**Finding a wanted electron affinity among sheets that contain tellurium**

The task is to find which of 10 sheets that contain tellurium has an electron affinity of 3.41 eV, within 0.05 eV. The electron affinity is calculated for one candidate at a time, with PBEsol in GPAW with local orbitals. Earlier calculations supply the band gap. The table gives it for every candidate.

| candidate | band gap (eV) |
|---|---|
| Bi3SbTe6 | 0.9 |
| Sc2GeTe4 | 0.8 |
| W3MoTe8 | 1.2 |
| Ga3Te2Se | 1.6 |
| GeSb2Te4 | 0.8 |
| BiSbTeSe2 | 0.9 |
| SnBiSbTe4 | 0.7 |
| GeBi2Te4 | 1.0 |
| W2MoTe6 | 1.1 |
| Sn2TeSe | 0.5 |

Earlier results cover sheets that contain tellurium. In them, a smaller electron affinity usually accompanies a larger band gap. That trend guides which candidate comes next.

BiSbTeSe2 is calculated first. Its electron affinity is 4.58 eV. Too high. The next pick is Ga3Te2Se, whose band gap is larger, at 1.6 eV. The result is 3.32 eV. That is too low. The next candidate has a smaller band gap. It is W3MoTe8, with a band gap of 1.2 eV. It gives 3.52 eV. In total, three runs were made. None produced the wanted crystal. Judging by the results and the guiding rule, the band gap sought lies between 1.2 eV and 1.6 eV. No remaining candidate has a band gap in that span. The closest value, 3.32 eV, belongs to Ga3Te2Se.